Search among films that contain carbon for a specified surface energy

To find which of 11 films that contain carbon reaches a surface energy of 0.52 J/m² (within 0.10 J/m²), candidates were run one by one with r2SCAN+D3(BJ) in the unnamed code.

Below are the candidates with their mean nearest-neighbour distance, obtained in earlier calculations.

| candidate | crystal structure | film | mean nearest-neighbour distance (Å) |
|---|---|---|---|
| TaC(110) | rock salt | 4.7 Å | 2.17 |
| TaNbC2(110) | P4/mmm | 6.7 Å | 2.16 |
| Mg3RuC4(100) | Immm | 6.8 Å | 1.79 |
| SiC(100) | C2/m | 5.0 Å | 1.68 |
| TiV2C2(11-20) | R-3m | 8.8 Å | 1.97 |
| ZnCN2(110) | I-42d | 9.3 Å | 1.39 |
| CO2(001) | P4_12_12 | 16.9 Å | 1.35 |
| Ag2CO3(001) | P2_1/m | 9.8 Å | 1.58 |
| HfTaNbC3(010) | Imm2 | 9.0 Å | 2.17 |
| RbSrCO3F(11-20) | P-6m2 | 13.2 Å | 1.84 |
| CdCN2(11-20) | R-3m | 8.8 Å | 1.49 |

Earlier results for films that contain carbon show that those with a larger mean nearest-neighbour distance mostly have a higher surface energy. This guides the choice of candidates.

First up is TiV2C2(11-20), at 3.97 J/m².

Too high. Moving to a smaller mean nearest-neighbour distance, the next candidate is ZnCN2(110) (1.39 Å), which gives 0.51 J/m².

The crystal meets the requirement, so no further candidates are checked. Total: two runs.